Calculations with PBEsol in the unnamed code are used to find at which biaxial strain in the (11-20) plane the density of ScAl2InO6 (R3) comes to 5.29 g/cm³, within 0.01 g/cm³. The available settings are -2, -1, 0, +1 and +2 %. No other settings can be run.

We start at 0 %. The result is 5.15 g/cm³.
The current result is too low. It is known that stretching a crystal usually lowers its density. This points to −1 %, which gives 5.22 g/cm³.
From a straight line through the last two points, the target lies at about −2.0 %. The run at −2 % gives 5.29 g/cm³.
That is close enough to 5.29 g/cm³. No further runs are needed.

The following table gives every run in sequence.

```
strain (%)  density (g/cm³)
0                      5.15
−1                     5.22
−2                     5.29
```